The task is to determine the biaxial strain in the (0001) plane that brings the in-plane stress of AlGaSbAs (P3m1) to 1.4 GPa, allowing a deviation of 0.3 GPa. Each run is an LDA calculation in Quantum ESPRESSO. Consider only -2, -1, +1 and +2 %, since runs at any other setting are not possible here.

The run at -1 % returns -1.5 GPa. The value so far is too low. Since more stretching needs more tensile stress, the next setting is +2 %. It gives 2.8 GPa.

The line through the two most recent results meets the target at roughly +1.0 %. Rounded to an available setting, this is +1 %, giving 1.4 GPa. This meets the target of 1.4 GPa within the tolerance. The search ends after three runs.